## Finding the biaxial strain in the (001) plane that gives ZrO2 (P2_1/c) a target in-plane stress

At which biaxial strain in the (001) plane does the in-plane stress of ZrO2 (P2_1/c) come to 2.6 GPa, within 0.5 GPa? We answer this with calculations using MACE-MPA-0 in MACE. Runs are possible only at -1.5, -0.75, +0.75 and +1.5 %, and the search therefore stays within this set.

We start at +1.5 % and obtain 4.9 GPa. So far the value is too high. We know that more stretching needs more tensile stress. The next run therefore uses +0.75 % and returns 2.5 GPa.

This lies within the tolerance, and the search ends after two runs. Between the runs, linear interpolation puts the exact value of 2.6 GPa near +0.781 %.